### Screening of crystals that contain chromium for a target volume per atom

This section searches 11 crystals that contain chromium for one with a volume per atom of 11.72 Å³ to within 0.20 Å³, calculating the volume per atom of each candidate in turn with PBE+U in VASP. Candidates and their known mean atomic mass:

| candidate | mean atomic mass (u) |
|---|---|
| EuCrSb3 (Pbcm) | 114 |
| CsCr4O8 (I4/m) | 36 |
| Na2Cr3FeO8 (C2/m) | 28 |
| CrBe2O4 (Pbam) | 19 |
| CrFeNi4O8 (C2/m) | 34 |
| Cs2Cr6O13 (C2/m) | 37 |
| CrAgPtF6 (P31c) | 52 |
| Rb2Cr6O13 (C2/m) | 33 |
| CrWO4 (Cmmm) | 50 |
| Sr4CrO6 (C2/c) | 45 |
| ZnCrCoO4 (Imma) | 34 |

For crystals that contain chromium, earlier results indicate that the volume per atom is mostly larger when the mean atomic mass is higher. This is used to select candidates.

Sr4CrO6 is taken first. Result: 14.96 Å³. Since the result exceeds the target, the search turns to Rb2Cr6O13, whose mean atomic mass is lower, at 33 u. Its result is 12.87 Å³. The straight line through the two latest results reaches the target near a mean atomic mass of 26 u. The nearest candidate left is Na2Cr3FeO8, at 28 u, which gives 11.63 Å³. This meets the target within the tolerance, and the search among the crystals ends here.